In this example we had 15 crystals that contain tungsten and wanted to find one with a density of 9.836 g/cm³, within 0.100 g/cm³. We calculated the density with PET-OMat-S+D3(BJ) in UPET, one candidate at a time.

For every candidate, the mean atomic mass was known in advance. It is given in the table below.

| candidate | structure | mean atomic mass (u) |
|---|---|---|
| WMoSe3S | Cm | 91.46 |
| W2Te3Se | P3m1 | 138.24 |
| WSe2 | Pmn2_1 | 113.93 |
| W3SeS5 | Cm | 87.87 |
| Au2WS4 | P-42m | 100.86 |
| WMoSe4 | Pmma | 99.28 |
| W2Mo2Se5S3 | Cm | 87.55 |
| W3MoSe4S4 | Pm | 90.97 |
| W4SeS7 | Cm | 86.56 |
| WSnO5 | C2 | 54.65 |
| W2Te3Se | P-3m1 | 138.24 |
| W4TeSe7 | Cm | 117.98 |
| Li2TiWO6 | R3 | 34.16 |
| Sr2MgWO6 | Fm-3m | 47.94 |
| WMoSe2S2 | Cm | 83.64 |

Our choice was guided by earlier results for crystals that contain tungsten. In those, a higher mean atomic mass had mostly come with a higher density.

As the first candidate we took WMoSe3S. The result was 7.866 g/cm³. Since the value was too low, the next candidate needed a higher mean atomic mass. We took W2Te3Se (P3m1) (138.24 u), which gave 9.865 g/cm³. The value lay within the tolerance, so this crystal was the one, and the search was complete after two runs.